For AlIn3AsN3 (Pm), the biaxial strain in the (100) plane giving a mean nearest-neighbour distance of 2.078 Å within 0.002 Å is located with PET-OMat-S+D3(BJ) calculations in UPET. The settings available for runs are limited to -2.4, -1.2, 0, +1.2 and +2.4 %.

The first run, at 0 %, gives 2.099 Å. It is known that stretching a crystal usually moves its atoms apart. With the current value too high, -2.4 % was therefore chosen next, and 2.078 Å was obtained. This is within the tolerance, and the search ends.